### Share of S replaced by Se needed for a chosen maximum zone-centre vibration frequency in BaS (rock salt)

I look for the share of S replaced by Se that gives BaS (rock salt) a maximum zone-centre vibration frequency of 146 cm⁻¹, within 3 cm⁻¹. Method: PET-OMAD-S, run in UPET. I have no settings other than 0, 25, 50, 75 and 100 % to work with.

The first run, at 25 %, gives 156 cm⁻¹. The value is too high, and one run gives no direction. Second run at 0 %: 170 cm⁻¹. From a straight line through the last two runs: about 43 %. Next run at 50 %, the closest I can use. Result: 144 cm⁻¹. That is within the tolerance, so I stop here.